## Tuning the volume per atom of ZnS (R3m) by biaxial strain in the (0001) plane

We search for the biaxial strain in the (0001) plane that brings the volume per atom of ZnS (R3m) to 19.462 Å³. The tolerance is 0.030 Å³. All runs use PBEsol in VASP. Runs are possible only at -0.8, 0, +0.8 and +1.6 %.

At 0 %, the first run yields 19.246 Å³.

So far the result is too low. Since stretching a crystal usually gives it more volume, the next run uses +1.6 %. The result is 19.674 Å³.

By a linear estimate, the target lies at about +0.81 %. The next run is at +0.8 %, the nearest available setting. It yields 19.459 Å³.

This falls within the tolerance of the target value, 19.462 Å³. The search ends after three runs.

All runs described above are listed here in order.

```
strain (%)  volume per atom (Å³)
0                         19.246
1.6                       19.674
0.8                       19.459
```